## A search among crystals that contain nitrogen for a chosen minimum direct gap

This search aimed to find, among 12 crystals that contain nitrogen, one whose minimum direct gap came within 0.1 eV of 2.7 eV. Each candidate was calculated in turn with HSE06 using VASP. These calculations were based on structures that had earlier been relaxed with LDA. The following table lists the known mean atomic mass of each candidate.

```
candidate  structure  mean atomic mass (u)
InAlN2         I-42d                  42.5
InAlN2          P3m1                  42.5
TiSi5N8          I-4                  21.5
ScGaN2            Cm                  35.7
ScAl3N4        P-43m                  22.7
Ga5InN6         P3m1                  45.6
GaAlN2          P3m1                  31.2
Ge3Sn3N8          Pm                  49.0
Sc5InN6        P-3m1                  35.3
YScAlN3         P3m1                  33.8
KNO3            Pnma                  20.2
ScGaN2          P3m1                  35.7
```

Among crystals that contain nitrogen, earlier results had shown that a higher mean atomic mass was mostly accompanied by a smaller minimum direct gap. I used this to choose the next candidate. For the first candidate, ScAl3N4, the calculation gave a minimum direct gap of 5.0 eV. The result was too high. A candidate with a higher mean atomic mass was therefore chosen, InAlN2 (I-42d) at 42.5 u, and it gave 2.7 eV. After two runs, InAlN2 (I-42d) was found to meet the target with 2.7 eV.